## Screening crystals that contain aluminium by effective hole mass

The question is which of 12 crystals that contain aluminium has an effective hole mass of 0.836 mₑ, within 0.100 mₑ. We calculate the effective hole mass one candidate at a time with r2SCAN in the unnamed code. The crystal structures had been relaxed beforehand with PBE.

Earlier calculations give the following band gap for each candidate.

| candidate | structure | band gap (eV) |
|---|---|---|
| Sc7AlN8 | C2/m | 0.50 |
| Al5Ga4In3As12 | P1 | 1.04 |
| Sc3AlGa2N6 | Cm | 2.86 |
| AlGa2In3P6 | Cm | 1.23 |
| AlGa3In4O12 | R3 | 2.36 |
| AlInAsP | R3m | 1.53 |
| AlInP2 | R3m | 1.52 |
| Al3Ga2InAs6 | P1 | 1.20 |
| KAlF4 | I-4m2 | 7.24 |
| MgAlInS4 | Imma | 2.06 |
| Al3Ga2As2P3 | Cm | 1.86 |
| YScAl2O6 | P4/mmm | 2.15 |

Within crystals that contain aluminium, the effective hole mass is mostly larger when the band gap is larger, based on earlier results. We lean on that here. Starting with Al3Ga2InAs6, we get an effective hole mass of 0.217 mₑ. Since the value is too low, we try MgAlInS4, which has a larger band gap of 2.06 eV. Result: 0.848 mₑ. So this is the one, and the search ends here.